The task is to find the share of Si replaced by Ge at which the lattice parameter a of Si5C3 (P-43m) reaches 4.92 Å, within 0.01 Å, using PBE calculations in GPAW 26.7.0. Runs are possible at 0, 40, 60, 80 and 100 % only, so the answer has to be one of these settings.

A first run is made at 80 % and gives 4.89 Å.

The result lies below the target. To find out which way to move, the next run is made at 60 %, which gives 4.83 Å.

The last step went the wrong way, so the next run is at 100 %, on the other side. It gives 4.92 Å.

This is within the tolerance, and the search ends after three runs.